The question was which of these 10 crystals that contain selenium reaches a band gap of 2.580 eV, give or take 0.090 eV. I worked through them one by one with AM05+U in VASP.

Earlier calculations give the volume per atom for each candidate, as follows:

| candidate | structure | volume per atom (Å³) |
|---|---|---|
| CuSe | P4_2/mmc | 20.7 |
| Zn2Pb2SeS3 | P3m1 | 26.1 |
| Mg2Zn2SeS3 | P3m1 | 21.4 |
| BeSe | zinc blende | 17.0 |
| Hg5Te3Se2 | I-4m2 | 32.7 |
| ZnSe | zinc blende | 21.7 |
| GaCuSeS | Cc | 20.0 |
| Zn2Cd2SeS3 | P3m1 | 22.6 |
| MgZn3Se2S2 | P3m1 | 21.5 |
| CdSe | zinc blende | 28.5 |

I chose with one rule in mind: for crystals that contain selenium, earlier results show the volume per atom and the band gap mostly move in opposite directions, so a larger volume per atom points to a smaller band gap.

I began with CdSe and found a band gap of 0.559 eV. That was too low. I tried BeSe next, with a volume per atom of 17.0 Å³, which is smaller, and found 2.544 eV. That makes this the crystal I was after, matching 2.580 eV closely enough.